Matching a wanted band gap within a set of films that contain yttrium

The target is a band gap of 3.00 eV, within 0.10 eV, and the candidates are 10 films that contain yttrium. Calculations with r2SCAN in VASP are run for one of them at a time. The following table lists the mean nearest-neighbour distance for each candidate, taken from earlier calculations.

\begin{tabular}{lrrr}
\hline
candidate & crystal structure & film & mean nearest-neighbour distance (Å) \\
\hline
YN(001) & rock salt & 12.3 Å & 2.375 \\
YAuSn(110) & half-Heusler & 11.7 Å & 2.856 \\
YAg(110) & CsCl type & 7.6 Å & 3.058 \\
Y2Si2O7(010) & P2\_1/c & 10.8 Å & 1.731 \\
NaYS2(11-20) & R-3m & 9.8 Å & 2.697 \\
YTeCl(11-20) & P6\_3mc & 4.2 Å & 2.703 \\
Y2O3(010) & Pccn & 18.2 Å & 2.165 \\
Th3Y(111) & Cu3Au type & 8.6 Å & 3.494 \\
YAuO2(10-10) & P6\_3/mmc & 12.2 Å & 2.068 \\
CsYHgSe3(110) & Cmcm & 8.1 Å & 2.806 \\
\hline
\end{tabular}

Among films that contain yttrium, a larger mean nearest-neighbour distance has mostly gone with a smaller band gap in earlier results. We use this to decide which candidate to try.

We start with YAg(110), which gives 0.00 eV. The result falls short of the target. Next comes YAuO2(10-10), with a smaller mean nearest-neighbour distance of 2.068 Å, and it gives 3.01 eV. So this is the crystal in question, and no further candidates need to be checked.